The aim was to identify, among 11 sheets that contain sulfur, a crystal whose minimum direct gap is 2.06 eV to within 0.05 eV, with each candidate calculated in turn by rev-vdW-DF2 in VASP. Table entries below give the mean nearest-neighbour distance of each candidate as known from earlier calculations.

| candidate | form | mean nearest-neighbour distance (Å) |
|---|---|---|
| W2SnSe2S4 | 2 layers | 2.470 |
| WSeS | single layer | 2.455 |
| Zr2Se3S | single layer | 2.626 |
| In2SeS | single layer | 2.575 |
| Al8Te2Se3S3 | 2 layers | 2.443 |
| GaS | parallel, S over Ga | 2.348 |
| Sn4SeS3 | 2 layers | 2.661 |
| Sn3Se5S | single layer | 2.678 |
| Bi3SbTeSe3S2 | 2 layers | 2.851 |
| Mo4Se7S | single layer | 2.492 |
| CdSnS2 | 2 layers | 2.560 |

Since earlier results for sheets that contain sulfur show that a larger mean nearest-neighbour distance mostly goes with a smaller minimum direct gap, the candidates are chosen with this in mind. Calculated first, In2SeS has a minimum direct gap of 1.71 eV. With the result below the target, we turned to Mo4Se7S, whose mean nearest-neighbour distance of 2.492 Å is smaller, and found 1.51 eV. The value for Mo4Se7S departs further from the target, against the expected trend, so the mean nearest-neighbour distance is evidently not the only factor. Being too low, this led us to a candidate with a smaller mean nearest-neighbour distance, namely GaS (2.348 Å), for which the calculation gives 2.09 eV. As this value agrees with 2.06 eV within the tolerance, this is the crystal sought, and the search ends here.